# Crystals of three elements screened by effective electron mass

Task: among 8 crystals of three elements, find one with an effective electron mass of 0.320 mₑ, within 0.030 mₑ. The effective electron mass is calculated one candidate at a time with LDA in SIESTA. Geometries were taken from PBEsol relaxations done before these calculations. Candidates and their minimum direct gap, from earlier calculations:

| candidate | minimum direct gap (eV) |
|---|---|
| Rb3ZnCl5 (I4/mcm) | 4.188 |
| GaIn3P4 (R3m) | 0.486 |
| AlIn2N3 (R3) | 0.783 |
| SiGeO4 (P2_1/c) | 2.793 |
| K5AgTe3 (P-62m) | 1.054 |
| Zr2HfO6 (P-3m1) | 3.618 |
| Ga3In2N5 (R3m) | 0.329 |
| Zr3Hf2O10 (C2/m) | 3.595 |

Earlier results for crystals of three elements show that a larger minimum direct gap mostly goes with a larger effective electron mass. This guides the choice. Starting with Ga3In2N5 gives 0.068 mₑ. The last result is below the target, so the search moves to a larger minimum direct gap. K5AgTe3, with 1.054 eV, gives 0.217 mₑ. To bring the value up, the next candidate has a larger minimum direct gap: SiGeO4 (2.793 eV). It returns 0.381 mₑ. In total, three runs were made. Following the rule that guided the search, the results point to a minimum direct gap between 1.054 eV and 2.793 eV. No untried candidate has a minimum direct gap there. The closest one was SiGeO4, at 0.381 mₑ. This ends the search without a match.